The question is which strain along [010] under uniaxial stress brings the volume per atom of TiW3 (C2/m) to 15.54 Å³, within 0.01 Å³. Each run uses PBEsol in VASP 6.6.1. Available settings for runs: -2, -1, 0, +1 and +2 %, and none in between.

Run one: +1 %, with 15.64 Å³.

Because stretching a crystal usually gives it more volume, a value that is too high points to 0 %. That setting gives 15.59 Å³.

On a straight line through the last two points, the target lies at about -1.0 %. A run at the nearest setting, -1 %, gives 15.54 Å³.

That is close enough to 15.54 Å³, within tolerance, so no further run is made.